How the pressure is chosen to give P3N5 (Imm2) a wanted mean nearest-neighbour distance

In this example, the pressure is sought at which the mean nearest-neighbour distance of P3N5 (Imm2) reaches 1.6748 Å, within 0.0004 Å. The question is answered by calculations with rev-vdW-DF2 in CP2K. Runs are restricted to a fixed set of settings, namely 0, 2, 4 and 6 GPa.

The first run is made at 2 GPa, and a value of 1.6780 Å is obtained.

The result obtained so far is too high. This can be corrected by using the fact that pressure usually brings the atoms closer together. On that basis 6 GPa is chosen, giving 1.6724 Å.

From the last two runs, a straight line gives about 4.3 GPa for the target. The closest available setting, 4 GPa, is chosen, and 1.6750 Å is found.

This is within the tolerance, so the search is complete.